Which of 13 films with (001) faces that contain oxygen has an electron affinity of 5.3 eV, within 0.1 eV? We calculate the electron affinity for one candidate at a time with LDA in CP2K 2026.2. All calculations start from structures that had already been relaxed with PBE.

Earlier calculations give the band gap of each candidate, as listed below.

| candidate | crystal structure | film | band gap (eV) |
|---|---|---|---|
| GaInO3(001) | C2/m | 17.9 Å | 0.35 |
| Ti3S2O4(001) | – | 9 Å, S at the surface | 0.54 |
| ZrO2(001) | I4_1/amd | 5.4 Å | 3.34 |
| ScGaO3(001) | C2/m | 11.7 Å | 2.31 |
| MgTiO3(001) | C2/m | 11.8 Å | 2.28 |
| MgGeO3(001) | C2/m | 17.8 Å | 2.12 |
| ScAlO3(001) | C2/m | 12.8 Å | 3.70 |
| TiO2(001) | I4_1/amd | 14.6 Å | 1.28 |
| Na2SO4(001) | Fddd | 6.2 Å | 4.34 |
| KIO4(001) | I4_1/a | 6.5 Å | 2.76 |
| PbSeO3(001) | P2_1/m | 6.4 Å | 3.57 |
| MgSiO3(001) | C2/m | 22.2 Å | 2.43 |
| MgTi2O5(001) | Cmcm | 15.2 Å | 2.03 |

Among films with (001) faces that contain oxygen, earlier results indicate that the band gap and the electron affinity tend to move in opposite directions. This is used to guide the choice. First up is KIO4(001), which gives 5.1 eV. The last result is too low, which points to a crystal with a smaller band gap. For MgSiO3(001), with 2.43 eV, we get 4.0 eV. Against the rule of thumb, the result for MgSiO3(001) moved away from the target, so the band gap is clearly not all that counts. The search continues. Since the result is below the target, the next candidate should have a smaller band gap. We pick TiO2(001) (1.28 eV), which gives 5.2 eV. That makes it the crystal the search was after, and it ends after three runs.